### Finding a crystal with a chosen volume per atom among crystals of space group R-3m

Search over 9 crystals of space group R-3m for a volume per atom of 27.223 Å³, within 0.400 Å³. One PBEsol calculation per candidate, run in the unnamed code. Already available for all candidates is the mean atomic mass:

```
candidate	mean atomic mass (u)
MoB2	39.2
Zr2CN	52.1
Hf2V4C5	56.4
AgSn	113.3
ErNbC2	71.0
HfCo3	88.8
CuIr	127.9
MgPb6Se7	130.0
AgGaS2	60.4
```

For crystals of space group R-3m, earlier results link mean atomic mass and volume per atom: where the mean atomic mass is higher, the volume per atom is mostly larger as well. This sets the order of the search.

First candidate: HfCo3, volume per atom 12.424 Å³.

To bring the value up, MgPb6Se7 is chosen for its higher mean atomic mass (130.0 u). Result: 27.247 Å³.

This crystal matches the target within the tolerance, which ends the search after two runs.